# Dependence of the band gap of PbTiO3 (cubic perovskite) on pressure

At which pressure does PbTiO3 (cubic perovskite) attain a band gap of 1.461 eV, within 0.005 eV? The question was addressed by a series of WC calculations in GPAW 26.7.0. Of all conceivable settings, runs are possible only at 0, 4, 8 and 12 GPa.

An initial calculation at 0 GPa resulted in 1.556 eV. A value that was too high was obtained with the first run, which used an extreme setting. Settings on one side only are left to be tried. 4 GPa was run next and yielded 1.526 eV. A linear estimate from the last two results places the target near 12.7 GPa. The closest available setting is 12 GPa, which gave 1.464 eV. With this result inside the tolerance, the search was concluded after three runs.